To find the biaxial strain in the (10-10) plane at which Ga3AlN4 (P3m1) has a minimum direct gap of 2.581 eV (within 0.010 eV), I ran PBE calculations in GPAW. These runs start from structures that had already been relaxed with PBEsol. We can run the calculations at -2.4, -1.2, 0, +1.2 and +2.4 % and at no other setting.

A first calculation at 0 % returns 2.462 eV. The result lies below the target, so a second point is needed to find the direction. At +1.2 % the value is 2.244 eV.

From the last two runs, a linear estimate lands at about −0.7 %. At −1.2 %, the closest setting available, the result is 2.544 eV. That moved toward the target without reaching it, so the next run is at −2.4 %. It gives 2.607 eV. There is no setting between −2.4 % and −1.2 %, and the target of 2.581 eV sits between their results without either being within the tolerance. The closest is −2.4 %, giving 2.607 eV. A linear estimate for the target is about −1.9 %.